Which strain along [001] under uniaxial stress gives MnCd3O4 (Pm-3m) a volume per atom of 13.09 Å³, allowing 0.01 Å³? The answer comes from calculations with PET-OMat-S, run in UPET. Runs can only be done at -4.5, -3, -1.5 and 0 %. Nothing in between is available.

The first run, at 0 %, gives 13.18 Å³.
The value so far is too high. Since stretching a crystal usually gives it more volume, the next run moves to −3 %, which gives 13.09 Å³.
This meets the tolerance, which ends the search after two runs.